## Pressure as a control on the density of Ni2SiGe (P2_1/m)

At which pressure does the density of Ni2SiGe (P2_1/m) reach 7.03 g/cm³, within 0.02 g/cm³? I answer this question with calculations using PW91 in SIESTA. The available data are limited to the settings 0, 2.5, 5 and 7.5 GPa.

The run at 0 GPa, with which I began, gives 6.92 g/cm³. The search has so far produced a value that is too low. As pressure raises the density, the setting to try next is 5 GPa. Its result is 7.13 g/cm³. On a linear estimate from the last two runs, the target lies at about 2.6 GPa. The next run was therefore at 2.5 GPa, which is as close as the settings allow, and it gives 7.02 g/cm³. This lies within the tolerance of the target, so I end the search here, after three runs.